## Finding the share of Ge replaced by C that gives Si3Ge5Sn2 (C2) a chosen distance to the site's neighbours

Our task is to find the share of Ge replaced by C for which the distance to the site's neighbours of Si3Ge5Sn2 (C2) comes to 2.51 Å, allowing a deviation of 0.02 Å. The calculations are done with r2SCAN in VASP. Keep in mind that the search is limited to the settings 0, 6.67, 10 and 20 %, because runs can only be carried out at these.

We begin at 20 % and obtain 2.09 Å. We started at the edge of the range of settings. That result was too low, which left only the settings on one side as candidates. Of these, 10 % came next, with a result of 2.12 Å. We moved in the right direction but stopped short of the target. Going on to 0 % gives 2.52 Å. This meets the target within the tolerance, and the search stops here. All together, three runs were made.